The question here is which of 11 crystals that contain phosphorus has an estimated Vickers hardness of 36.4 GPa, within 1.0 GPa. The estimated Vickers hardness is calculated one candidate at a time with PET-OMat-S in UPET 0.3.1. From previous calculations, the formation energy is known for all of the candidates. These values are collected in the table.

```
candidate         formation energy (eV/atom)
B5P4N (Cm)                            −0.359
Al5As4P (R3m)                         −0.505
Al6As5P (Pm)                          −0.502
Al3AsPN (P3m1)                        −0.511
GaIn2Sb2P (P3m1)                      −0.123
B4PN3 (Pm)                            −0.599
AlGeP (P3m1)                          −0.363
AlGa5Sb3P3 (R3)                       −0.202
In4SbP3 (Cm)                          −0.169
GaIn2AsP2 (Cc)                        −0.273
B2PN (Pmc2_1)                         −0.395
```

Earlier results for crystals that contain phosphorus show that those with a higher formation energy mostly have a lower value of the estimated Vickers hardness. This was used to guide the choice of candidates.

1. For the first candidate, B2PN, the calculated estimated Vickers hardness is 32.0 GPa.
2. The result lies below the target, so Al5As4P is tried next, as its formation energy is lower (−0.505 eV/atom). It gives 6.2 GPa.
3. Against the rule of thumb, Al5As4P gives a value further from the target. So the formation energy is only a rough guide, and more candidates are tried. Since the result is below the target, a crystal with a lower formation energy is chosen next. This is B4PN3, whose formation energy is −0.599 eV/atom, and it gives 36.3 GPa.

This is within the tolerance of the target, so this crystal is the one that was looked for.